The biaxial strain in the (10-10) plane at which the volume per atom of AlH3 (R-3c) reaches 8.15 Å³, within 0.02 Å³, is sought. It is determined by calculations with r2SCAN in VASP. The available settings are restricted to -1, 0, +1 and +2 %.

A first calculation is made at +2 %, with the result 8.61 Å³. So far the value is too high. It is known that stretching a crystal usually gives it more volume, and the search is therefore moved to +1 %, where 8.45 Å³ results. From a straight line through the two latest points, the target is expected at about -0.9 %. A run at -1 %, the nearest possible setting, gives 8.14 Å³. Agreement with the target within the tolerance is reached, and the search is closed, three runs having been made.